# Selecting one of the crystals of space group Amm2 that contain chlorine by its mean nearest-neighbour distance

Target: a mean nearest-neighbour distance of 2.3117 Å, within 0.0300 Å, among 10 crystals of space group Amm2 that contain chlorine. Method: PBEsol in Quantum ESPRESSO 7.5, one candidate per run. As a guide, the mean atomic mass of each candidate, already known, is listed in the following table.

```
candidate     mean atomic mass (u)
SnH5CN2Cl3                   22.51
Li2BrCl                      32.31
CsPbCl3                      89.29
Cu2BrCl                      60.61
Au2BrCl                     127.32
Ag5PS4Cl2                    64.12
In2BrCl                      86.25
Li5PS4Cl2                    22.07
Ag2Bi2TeSCl4                 93.52
K5PS4Cl2                     35.47
```

A guide for the search comes from earlier results for crystals of space group Amm2 that contain chlorine. Within this group, a higher mean atomic mass mostly goes with a larger mean nearest-neighbour distance.

We start with Ag2Bi2TeSCl4. Its mean nearest-neighbour distance comes out as 2.6705 Å. Since the value is too high, the next crystal should have a lower mean atomic mass. The choice is Ag5PS4Cl2, at 64.12 u, and it yields 2.3218 Å. With this the search is complete. This crystal meets the target of 2.3117 Å within the tolerance.